Finding the biaxial strain in the (100) plane that gives Rb2S3 (Cmc2_1) the wanted volume per atom

Using PBE in Quantum ESPRESSO 7.5, I search for the biaxial strain in the (100) plane at which the volume per atom of Rb2S3 (Cmc2_1) equals 32.005 Å³, within 0.040 Å³. For this question, I am limited to -1, -0.5, 0, +0.5 and +1 %.

At 0 % the calculation gives 32.119 Å³. My result is too high at this point. Since stretching a crystal usually gives it more volume, the next setting should be -1 %. It gives 31.701 Å³. A straight line through the last two runs reaches the target at about -0.27 %. The nearest setting available is -0.5 %, which gives 31.909 Å³. Between the neighbouring settings -0.5 % and 0 % the result passes 32.005 Å³, but neither of them comes within the tolerance. Of the two, -0.5 % is closer, giving 31.909 Å³. If I draw a straight line between them, it meets the target at roughly -0.27 %.